For GaN (zinc blende) we search for the biaxial strain in the (001) plane that gives a mean nearest-neighbour distance of 1.955 Å within 0.001 Å. Each run is a PBEsol calculation in the unnamed code. Calculations can be done at -2.4, -1.2, 0, +1.2 and +2.4 %, and at no other setting.

A first calculation at 0 % yields 1.948 Å.

The value so far is too low. Since stretching a crystal usually moves its atoms apart, the next setting to try is +1.2 %, which gives 1.955 Å. That meets the target of 1.955 Å within the tolerance, so no further runs are needed.